# Matching a target product of resistivity and mean free path within crystals of the CsCl type

The question here is which of 14 crystals of the CsCl type has a product of resistivity and mean free path of 11.664 ×10⁻¹⁶ Ω m², within 0.300 ×10⁻¹⁶ Ω m². We calculate the product of resistivity and mean free path for one candidate at a time with PBEsol in VASP. Earlier calculations give the volume per atom for each candidate:

| candidate | volume per atom (Å³) |
|---|---|
| LuAu | 20.9 |
| VFe | 11.5 |
| FeCo | 11.0 |
| CrFe | 10.8 |
| MgSc | 22.6 |
| MgTl | 23.7 |
| AlCu | 12.9 |
| WMo | 15.5 |
| LaAg | 26.4 |
| HfOs | 16.7 |
| VCr | 11.9 |
| ScCu | 16.6 |
| CaTl | 27.9 |
| SrTl | 32.6 |

Among crystals of the CsCl type, a larger volume per atom has mostly gone together with a larger product of resistivity and mean free path in earlier results, which helps guide the choice here.

1. The first candidate is SrTl, and its product of resistivity and mean free path comes out as 13.780 ×10⁻¹⁶ Ω m².
2. To bring the value down, we choose a crystal with a smaller volume per atom, namely CaTl (27.9 Å³). The result is 11.686 ×10⁻¹⁶ Ω m².

The result falls inside the tolerance, so this crystal is the one we were after.